The search here runs through 16 crystals of space group R-3m that contain copper, looking for a degree of spin polarisation near the Fermi level of 48.5 % within 3.0 %. Each candidate is calculated in turn with PBE, using VASP 6.6.1.

Earlier calculations already give the mean nearest-neighbour distance of each candidate, as the table shows.

```
candidate  mean nearest-neighbour distance (Å)
Al2Cu3Ru3                                2.574
Ni2Cu5                                   2.527
CoCu3                                    2.532
EuCuO2                                   1.949
MgCuO2                                   2.121
NiCu                                     2.515
MnCuS2                                   2.491
Co2Cu2Ag                                 2.518
Ni2Cu3Rh3                                2.495
MnCuTe2                                  2.802
PrCuO2                                   1.966
Co2NiCu                                  2.485
Co3Cu                                    2.473
ZrCuN2                                   2.227
Ni3Cu                                    2.485
CoCu                                     2.496
```

For crystals of space group R-3m that contain copper, earlier calculations suggest that the degree of spin polarisation near the Fermi level is mostly lower when the mean nearest-neighbour distance is larger. The choice of candidates follows that trend. Starting with CoCu, the calculation gives 64.3 %. Above the target, then. Next in line is Al2Cu3Ru3, chosen for its larger mean nearest-neighbour distance of 2.574 Å, and it gives 8.0 %. By a linear estimate from the last two results, the target lies near a mean nearest-neighbour distance of 2.518 Å. The closest remaining candidate is Co2Cu2Ag, at 2.518 Å, which yields 46.4 %. This crystal fits, and the search ends here.